Finding the biaxial strain in the (10-10) plane that gives GaInO3 (R32) a desired minimum direct gap

To find out which biaxial strain in the (10-10) plane gives GaInO3 (R32) a minimum direct gap of 1.881 eV, within 0.020 eV, we carry out a series of PBEsol calculations in Quantum ESPRESSO. Calculations are available only at the following settings: -1.5, 0, +1.5 and +3 %.

The first run, at 0 %, gives 1.810 eV. Since the result is too low and one point says nothing about the trend, we add a run at +3 %. It gives 1.392 eV. Since that step took us further from the target, we turn round and try -1.5 %. It yields 1.887 eV. That is close enough to the target of 1.881 eV, and the search stops. Interpolated between the runs, the setting for exactly 1.881 eV is about -1.38 %.